## Setting the mean nearest-neighbour distance of HfSnS4 (P2/m) by biaxial strain in the (100) plane

This memo records a search for the biaxial strain in the (100) plane at which HfSnS4 (P2/m) has a mean nearest-neighbour distance of 2.5429 Å, within 0.0010 Å, using SevenNet-l3i5+D3(BJ) in SevenNet. The set of permitted settings is -1.5, 0, +1.5 and +3 %. Runs outside this set are not possible.

At 0 %, the first result is 2.5527 Å.

Value so far: too high. Known behaviour: stretching a crystal usually moves its atoms apart. Next setting: -1.5 %, result 2.5432 Å.

This satisfies the tolerance, so no further runs are needed. Total: two runs.